The objective is to find, among 12 crystals that contain indium, a crystal whose band gap is 1.0 eV within 0.1 eV. Each candidate is calculated separately with PBE+D3 in SIESTA.

The table below lists the formation energy of each candidate, as known from earlier calculations.

| candidate | formation energy (eV/atom) |
|---|---|
| AlGaIn2Sb4 (Cm) | -0.1315 |
| GaIn3N4 (P-43m) | -0.2190 |
| AlInP6O18 (P1) | -2.1526 |
| Al2GaIn2Sb5 (R3m) | -0.1368 |
| In3Sb3Te2SeS6 (Cm) | -0.4467 |
| InN (wurtzite) | -0.0910 |
| Ga3InAsP3 (Amm2) | -0.3640 |
| Al2InAsP2 (I-4m2) | -0.4574 |
| Ga7InSe4S4 (Cm) | -0.6712 |
| LuInO3 (Pnma) | -2.6463 |
| AlGaInSb3 (Cm) | -0.1354 |
| Ga3InN4 (P-43m) | -0.5027 |

The selection relies on a trend seen in earlier results for crystals that contain indium: those with a higher formation energy mostly have a smaller band gap.

The search begins with AlInP6O18. Its band gap is calculated as 4.6 eV. The result lies above the target, so InN is taken next because of its higher formation energy of -0.0910 eV/atom. It gives 0.0 eV. Drawing a straight line through the two most recent results gives a formation energy of roughly -0.5392 eV/atom. Among those left, Ga3InN4 (-0.5027 eV/atom) is nearest and yields 1.0 eV. This crystal meets the target of 1.0 eV within the tolerance and is the one sought.